### Search over share of In replaced by Al for a prescribed lattice parameter a of In4BP5 (Cm)

Calculations with r2SCAN in VASP are carried out at several settings of share of In replaced by Al in order to determine where the lattice parameter a of In4BP5 (Cm) reaches 12.379 Å, within 0.040 Å. Calculations are available only at the following settings: 0, 25, 50, 75 and 100 %.

The first run, at 50 %, gives 12.747 Å.

This is too high. Since a single run does not show in which direction to move, a second run is made at 100 %, giving 12.388 Å. This result is within the tolerance, and the search ends after two runs.